### Setting the strain along [001] under uniaxial stress so that GaN (zinc blende) has the required volume per atom

We seek the strain along [001] under uniaxial stress at which GaN (zinc blende) has a volume per atom of 11.845 Å³ (tolerance 0.004 Å³). The volume per atom is calculated with PBE, using Quantum ESPRESSO 7.5. We may carry out runs at 0, +0.75, +1.5 and +2.25 % and at no intermediate or additional settings.

We start at 0 % and obtain 11.761 Å³. At present the value is too low. It is known that stretching a crystal usually gives it more volume, so the search moves to +0.75 %. This gives 11.788 Å³. A linear estimate from the last two runs puts the target near +2.33 %. We take the closest setting, +2.25 %, and obtain 11.846 Å³. This is within the tolerance of the target, so the search ends here.